Goal for HfPbSO2 (P4/mmm): find the pressure at which its volume per atom reaches 16.8 Å³, within 0.1 Å³. We calculate this with PBE in the unnamed code. The available settings are limited to 0, 3, 6 and 12 GPa, and the answer must be sought among these.

The first run, at 0 GPa, gives 17.8 Å³. 6 GPa is the next setting to try, since the current value is too high and pressure lowers the volume per atom. It comes out at 17.0 Å³. Right direction, not far enough yet. Next is 12 GPa: 16.3 Å³. This search ends without a match. The target, 16.8 Å³, lies between the results of the neighbouring settings 6 GPa and 12 GPa, and neither is close enough. 6 GPa comes nearest, giving 17.0 Å³. A linear estimate puts 16.8 Å³ at roughly 7.7 GPa.